Which of the crystals of space group Pm-3m has the wanted bulk modulus

Among 10 crystals of space group Pm-3m, we look for one with a bulk modulus of 110.26 GPa ± 8.00 GPa. Candidates are calculated one by one with MACE-MPA-0 in MACE. Known volumes per atom of the candidates, from earlier calculations:

```
candidate,volume per atom (Å³)
Sc3InB,20.1
Y3GaO,20.9
TaNb3C4,11.4
Ba3GeS4,30.9
GaFe3C,10.8
Sc3GaN,16.8
Sc3InO,18.0
La3InO,26.0
Y3InO,22.4
Hf3VN4,11.1
```

Guide: among crystals of space group Pm-3m, earlier results link a larger volume per atom with a lower bulk modulus in most cases.

1. The search starts with Y3InO, which gives 70.73 GPa.
2. The result is below the target. A smaller volume per atom is needed, so Sc3InB (20.1 Å³) comes next and gives 68.82 GPa.
3. Here the rule of thumb fails: Sc3InB moved the result away from the target. Volume per atom is not the whole story. The search goes on. To raise the result, the next crystal has a smaller volume per atom: Sc3InO, 18.0 Å³, giving 92.91 GPa.
4. A straight line through the last two results puts the target at a volume per atom of about 16.5 Å³. Of those left, Sc3GaN (16.8 Å³) is nearest and gives 114.81 GPa.

The search is over: this is the crystal sought. Total: four runs.